The biaxial strain in the (010) plane is sought at which the density of Na2LiNi3O6 (P-1) comes to 4.822 g/cm³, to within 0.010 g/cm³. Runs use PBEsol with the unnamed plane-wave code. The entries for this crystal cover -4.5, -3, -1.5 and 0 % and no other settings.

The first run, at -4.5 %, gives 5.077 g/cm³. The current result is too high, and stretching a crystal usually lowers its density. The search therefore moves to -1.5 %. This gives 4.902 g/cm³. A linear estimate through the last two points gives about -0.1 %, so the next run is at 0 %. It yields 4.819 g/cm³. The result meets the target of 4.822 g/cm³ within the tolerance. The search is complete.